### Worked example: finding the biaxial strain in the (001) plane at which VRuO4 (Cmmm) reaches a chosen volume per atom

In this exercise we ask at which biaxial strain in the (001) plane the volume per atom of VRuO4 (Cmmm) reaches 9.88 Å³, within 0.03 Å³. We answer it with PET-OMAD-S calculations in UPET 0.3.1. For this exercise, a calculation can be done at -1.5, 0, +1.5 and +3 %, but not in between or beyond these values.

The first run, at -1.5 %, gives 9.72 Å³. So far the result is too low. Here it helps that stretching a crystal usually gives it more volume. Following that, we move to 0 %, which gives 9.89 Å³. We are within the tolerance now, and the search stops.